At which share of Sn replaced by C does the lattice parameter a of Si2Sn (Cm) come to 6.23 Å, within 0.06 Å? Calculations with PBEsol in the unnamed plane-wave code are used to answer this. Results can be obtained for 0, 25, 50, 75 and 100 %, and for no setting in between or beyond.

A first run at 75 % yields 6.09 Å. The value is too low. A single run gives no direction, so a second run follows at 50 %, giving 6.41 Å. None of the available settings reaches 6.23 Å within the tolerance. The target lies between the results of the adjacent settings 50 % and 75 %, and 75 % is the closer of the two at 6.09 Å. Linear interpolation gives an estimate of about 64 %.